Finding the thickness of a hydrogen-capped film with (001) faces at which Ge (P4_32_12) reaches the wanted electron affinity

At which thickness of a hydrogen-capped film with (001) faces does the electron affinity of Ge (P4_32_12) come to 3.35 eV, within 0.03 eV? We answer this with HSE06@PBE calculations in GPAW 26.7.0. The crystal structures were relaxed beforehand with PBEsol. At present, runs can be done only at 5.3, 7, 8.8 and 10.5 Å.

At 8.8 Å, the first run gives 3.45 eV. The value is too high, but a single run cannot tell which way to move. At 5.3 Å we get 3.05 eV. The target is bracketed by 5.3 Å and 8.8 Å. At 7 Å, between them, the result is 3.36 eV. The result meets the target of 3.35 eV within tolerance, and the search is complete.

The runs described above are collected below in the order they were carried out.

| thickness (Å) | electron affinity (eV) |
|---|---|
| 8.8 | 3.45 |
| 5.3 | 3.05 |
| 7 | 3.36 |